### Screening of films that contain lead for a target work function

The task was to find which of 11 films that contain lead had a work function of 3.99 eV, within 0.04 eV. The work function was calculated with PBE in GPAW for one candidate at a time. Earlier calculations had given the mean nearest-neighbour distance for each candidate, as shown in the following table.

\begin{tabular}{lrrr}
\hline
candidate & crystal structure & film & mean nearest-neighbour distance (Å) \\
\hline
LiCuPb(11-20) & P6\_3/mmc & 4.7 Å & 2.7067 \\
Fe3Si2Pb(10-10) & – & 7 Å, Pb at the surface & 2.3950 \\
Si2Pb(11-20) & P3m1 & 6.3 Å & 2.5277 \\
Pd2PbAs2(100) & P4/nmm & 4.4 Å & 2.5797 \\
RhPb2(101) & I4/mcm & 4.5 Å & 2.7721 \\
SrMnPbO4(001) & – & 12 Å, Pb at the surface & 2.1062 \\
LiPb(110) & CsCl type & 7.6 Å & 3.0577 \\
Hf2SiPb(100) & Pmn2\_1 & 4.0 Å & 2.7638 \\
YSc3Pb2(10-10) & – & 9 Å, Y at the surface & 3.0276 \\
SiPbC2(11-20) & P3m1 & 8.6 Å & 2.0063 \\
Y2In3Pb3(111) & – & 11 Å, Pb at the surface & 3.2288 \\
\hline
\end{tabular}

For films that contain lead, earlier results had shown that a larger mean nearest-neighbour distance mostly went with a smaller work function. The next candidate was chosen with this in mind.

The first calculation was for Pd2PbAs2(100), and the result was 4.43 eV. To bring the value down, a candidate with a larger mean nearest-neighbour distance was needed. The choice was YSc3Pb2(10-10), at 3.0276 Å, and its result was 3.13 eV. A straight line through the last two results put the target at a mean nearest-neighbour distance of about 2.7313 Å. Of the remaining candidates, LiCuPb(11-20) came closest, with 2.7067 Å, and it gave 3.87 eV. In total, three runs were made. Judging from the results and the rule used for the search, the mean nearest-neighbour distance of the wanted crystal was expected to lie between 2.5797 Å and 2.7067 Å. None of the remaining candidates had a mean nearest-neighbour distance in this range, so the search ended there. The closest value had been 3.87 eV, obtained for LiCuPb(11-20).